### Finding the share of Si replaced by Ge that gives W2MoSi6 (Immm) the wanted distance to the site's neighbours

For W2MoSi6 (Immm), I'm looking for the share of Si replaced by Ge that gives a distance to the site's neighbours of 2.633 Å ± 0.002 Å, using SevenNet-0 in SevenNet 0.13.0. The settings we could run are 0, 5.56, 8.33 and 16.67 %. Nothing in between was computed.

At 16.67 % the result is 2.670 Å. The value from the first run is too high, and that run used the end setting of the range. So the only settings worth trying are on the opposite side. With 5.56 % the result is 2.656 Å. The last step went the right way but not far enough, so next is 0 %, further on. It gives 2.633 Å. That is within the tolerance, so the search stops here.

The table below lists every run so far, oldest first.

| share replaced (%) | mean distance to neighbours (Å) |
|---|---|
| 16.67 | 2.670 |
| 5.56 | 2.656 |
| 0 | 2.633 |